This record follows a search through 8 sheets that contain chromium for an ionisation energy of 7.35 eV, within 0.05 eV. Each candidate is calculated in turn with r2SCAN+rVV10, using the unnamed plane-wave code.

Earlier calculations give the band gap for every candidate, as shown in the following table.

| candidate | form | band gap (eV) |
|---|---|---|
| VCrP2Se8 | single layer | 0.3 |
| CrH2O2 | 2 layers | 1.0 |
| CrClO | 3 layers | 1.6 |
| CrSiTe3 | 3 layers | 0.8 |
| CrSBr | single layer | 1.1 |
| Cr2InFeI4O4 | single layer | 0.3 |
| CrCl3 | 2 layers | 2.5 |
| CrBr2 | single layer | 1.0 |

For sheets that contain chromium, earlier results suggest that a larger band gap usually comes with a higher ionisation energy, and the search follows this.

The search begins with CrSBr, and the result is 6.55 eV. The value lies below the target. The next candidate, CrClO, has a larger band gap of 1.6 eV and yields 6.39 eV. Contrary to the rule of thumb, CrClO takes us further from the target. The band gap clearly does not decide everything, and we carry on. Since the value falls short of the target, CrCl3 was taken next because of its larger band gap of 2.5 eV. The result is 7.37 eV. This is the crystal we were looking for, and the search ends here.